Searching crystals that contain nitrogen for a wanted Debye temperature

Among 14 crystals that contain nitrogen, we looked for one with a Debye temperature of 608.6 K, within 20.0 K. The Debye temperature was calculated with r2SCAN in VASP, candidate by candidate.

The mean atomic mass was already known for every candidate. It is listed below.

| candidate | mean atomic mass (u) |
|---|---|
| Sr6BiPN2 (Fm-3m) | 79 |
| NbMoN2 (P-6m2) | 54 |
| YSc2GaN4 (R-3m) | 38 |
| Zr4CN3 (Pm-3m) | 52 |
| YIn3N4 (Pm-3m) | 61 |
| GaB3N4 (P-43m) | 20 |
| Y2ScAlN4 (P2/m) | 38 |
| Sc3InN4 (R-3m) | 38 |
| LaSc2AlN4 (P2/m) | 39 |
| ZrTaCN (P4/mmm) | 75 |
| W3P2N (R32) | 105 |
| ScAlGaN3 (P3m1) | 31 |
| ScN (P6_3/mmc) | 29 |
| In4PN3 (P-43m) | 67 |

For crystals that contain nitrogen, earlier data linked mean atomic mass and Debye temperature. A higher mean atomic mass mostly came with a lower Debye temperature. That guided which candidate we tried.

1. The first candidate was Y2ScAlN4. Its Debye temperature came out as 677.6 K.
2. This was too high. We picked LaSc2AlN4, with a higher mean atomic mass of 39 u. The result was 612.0 K.

That result lay within the tolerance. This was the crystal looked for, found after two runs.